Finding the biaxial strain in the (111) plane that gives HfN (rock salt) a target Fermi velocity

I wanted to find the biaxial strain in the (111) plane at which the Fermi velocity of HfN (rock salt) reaches 11.044 ×10⁵ m/s, within 0.010 ×10⁵ m/s, using SCAN calculations in VASP. The crystal structures were relaxed beforehand with PBEsol. My runs are restricted to a fixed set of settings, namely 0, +1.2, +2.4 and +3.6 %.

I began with a run at +1.2 %, which gave 11.080 ×10⁵ m/s. With the value too high and only one run done, I chose +2.4 % as a probe. It gave 11.046 ×10⁵ m/s. The result lies within the tolerance of the target, so no further runs are needed.